**Si (Pm-3m): volume per atom as a function of pressure**

The question addressed was at what pressure the volume per atom of Si (Pm-3m) would be 15.489 Å³, with a tolerance of 0.060 Å³. It was answered by a series of r2SCAN calculations in GPAW. Only the settings 0, 2.5, 5 and 10 GPa were accessible to the calculations.

Starting at 0 GPa, the calculation gave a value of 16.121 Å³. The current value was too high, and because pressure lowers the volume per atom, the search turned to the side this implied. At 5 GPa the result was 15.447 Å³. As this was within the tolerance, the search stopped at that point.